Bi2SeO2 (I4/mmm): setting the lattice parameter c by way of the share of Bi replaced by Sc

For Bi2SeO2 (I4/mmm), where does the lattice parameter c hit 12.1340 Å, to within 0.0300 Å, as we vary the share of Bi replaced by Sc? We find out with PBEsol in GPAW. What we have to work with is a fixed set of settings, namely 0, 25, 50 and 75 %.

We start at 75 %, which gives 11.5112 Å. An extreme setting was tried first, and its value is too low. The search therefore moves to the remaining side, starting with 25 %, which yields 11.9773 Å. Following a straight line through the last two results lands us near 8 %. Running at the closest setting, 0 %, we get 12.1438 Å. That is close enough, and with three runs made the search is finished.